**Pressure required for a given lattice parameter a of Co7Ir3 (P3m1)**

This section determines the pressure required for Co7Ir3 (P3m1) to reach a lattice parameter a of 2.5971 Å within 0.0020 Å. All runs were performed in UPET at the PET-OMat-S level. Calculations are available only at 0, 2.5, 5 and 10 GPa.

At 0 GPa, the first calculation yielded 2.6351 Å. It is known that pressure usually shortens the lattice parameters. Because the current value is too high, 5 GPa was chosen next, and it yielded 2.6160 Å. Joining the last two results by a straight line puts the target at roughly 9.9 GPa. At 10 GPa, the nearest available setting, the result was 2.5984 Å. This is within the tolerance of the target, and the search was ended after three runs.